The aim is to find the pressure that brings the density of TaN (WC type) to 15.93 g/cm³, within 0.02 g/cm³. Each run is an LDA calculation in SIESTA 5.4.2. For reference, the available settings are 0, 3, 6, 9 and 12 GPa, and no others.

We begin at 3 GPa, which gives 15.69 g/cm³.

The value so far is too low. Since pressure raises the density, the next run moves to 6 GPa, which gives 15.80 g/cm³.

From the last two runs, a linear estimate gives roughly 9.5 GPa. The next run is at 9 GPa, the nearest available setting, with a result of 15.92 g/cm³.

The result meets the target within the tolerance, which ends the search after three runs.